Among 9 crystals that contain indium, one with a band gap of 1.01 eV ± 0.07 eV is sought. Each candidate is calculated in turn, using PBE+D2 in Quantum ESPRESSO 7.5. The crystal structures were relaxed beforehand with PBE.

The mean atomic mass of each candidate is already known:

| candidate | structure | mean atomic mass (u) |
|---|---|---|
| Al2GaInO6 | R3 | 33 |
| InS | Pnnm | 73 |
| AlGaInAsP2 | Pmm2 | 58 |
| In2AsP | R-3m | 84 |
| Sc2GaInN4 | P-42m | 41 |
| Al3Ga3In2As6N2 | C2 | 62 |
| Sc2In | P6_3/mmc | 68 |
| In2AsP | P-4m2 | 84 |
| YAl2Ga4InN8 | Cm | 41 |

Among crystals that contain indium, a higher mean atomic mass mostly goes with a smaller band gap, according to earlier results. The search uses this.

The search begins with Sc2GaInN4, which gives 1.54 eV.

Above target. AlGaInAsP2, whose mean atomic mass is higher at 58 u, gives 1.03 eV.

This is the crystal that was sought. The search ends.